We look for a crystal among 11 crystals of space group C2 that contain phosphorus with a transverse speed of sound of 3.49 km/s. A deviation of up to 0.06 km/s is accepted. Each candidate is calculated separately with UPET at the PET-OMAD-S level.

We already have volumes per atom for all candidates from earlier calculations. They are listed below.

| candidate | volume per atom (Å³) |
|---|---|
| Ga6SbAs2P3 | 22.202 |
| Cd2As3P | 23.939 |
| Zn4SiSn3P8 | 21.355 |
| CdHgAs2P2 | 23.355 |
| In7As2P5 | 26.175 |
| Zn2Si2As3P | 20.667 |
| Al2Ga4As3P3 | 21.448 |
| Ta3Nb3PN5 | 11.537 |
| Ga4Cu2P2SeS3 | 19.385 |
| Ta3NbP4 | 15.478 |
| Nb3AsP2 | 16.116 |

For crystals of space group C2 that contain phosphorus, earlier results link volume per atom and transverse speed of sound. As the volume per atom rises, the transverse speed of sound usually falls. The choice follows that link.

1. We start with Zn4SiSn3P8. The result is 3.01 km/s.
2. This is too low. So we pick a crystal with a smaller volume per atom: Ga4Cu2P2SeS3, at 19.385 Å³. It gives 2.79 km/s.
3. Ga4Cu2P2SeS3 went the wrong way. The volume per atom alone does not decide the outcome. Since the value is too low, we look for a smaller volume per atom. Nb3AsP2 has 16.116 Å³. It gives 3.49 km/s.

This crystal matches the target within the tolerance. The search is done.